**Selecting a crystal with a target surface energy from films with (10-10) faces**

This section seeks, among 11 films with (10-10) faces, a crystal whose surface energy equals 1.478 J/m² to within 0.080 J/m², with each candidate calculated in turn using PET-OMat-S as implemented in UPET 0.3.1. Earlier calculations have already provided the mean nearest-neighbour distance for every candidate, and these values are collected below.

```
candidate        crystal structure    film  mean nearest-neighbour distance (Å)
Fe2Co3Ge(10-10)              P-3m1   3.4 Å                                 2.34
Zr2NbN3(10-10)               P-3m1   8.3 Å                                 2.14
CoCuSn2(10-10)               P-3m1   3.4 Å                                 2.54
PdTe(10-10)              NiAs type  14.4 Å                                 2.78
Nb2C(10-10)              CdI2 type  13.5 Å                                 2.18
TiCuSn(10-10)               P6_3mc   7.7 Å                                 2.66
ScAgGe(10-10)                P-62m  15.7 Å                                 2.72
CdSe(10-10)               wurtzite   3.8 Å                                 2.61
Mg2PtSi(10-10)            P6_3/mmc  11.0 Å                                 2.58
CdTe(10-10)               wurtzite  11.9 Å                                 2.82
Hf2S(10-10)               P6_3/mmc   5.9 Å                                 2.55
```

The choice of candidates is guided by earlier results for films with (10-10) faces, in which the surface energy is mostly lower where the mean nearest-neighbour distance is larger.

The first candidate is Zr2NbN3(10-10), and its surface energy is calculated to be 2.198 J/m². The result is too high, so a candidate with a larger mean nearest-neighbour distance is needed, and Fe2Co3Ge(10-10), at 2.34 Å, gives 2.130 J/m². With the value too high, the next choice is CoCuSn2(10-10), which has a larger mean nearest-neighbour distance of 2.54 Å and gives 0.961 J/m². After three runs, the search ends without a match. Taken together with the rule that guided the selection, the results so far place the wanted crystal at a mean nearest-neighbour distance between 2.34 Å and 2.54 Å, yet none of the candidates still untried falls within that interval. The closest result obtained was that of CoCuSn2(10-10), at 0.961 J/m².